### Search over pressure for a set density of HfV4C3 (P6_3/mmc)

At what pressure does the density of HfV4C3 (P6_3/mmc) reach 8.20 g/cm³, within 0.01 g/cm³? To be settled by PBEsol calculations in VASP 6.6.1. Calculations are limited to the settings 0, 2.5, 5 and 7.5 GPa.

Starting at 0 GPa gives 7.94 g/cm³. The result is too low, and pressure raises the density. Moved to 5 GPa accordingly, which gives 8.11 g/cm³.

Drawing a straight line through the last two points puts the target near 7.6 GPa. The closest setting on offer is 7.5 GPa. Result: 8.19 g/cm³. Inside the tolerance, so search finished. Total: three runs.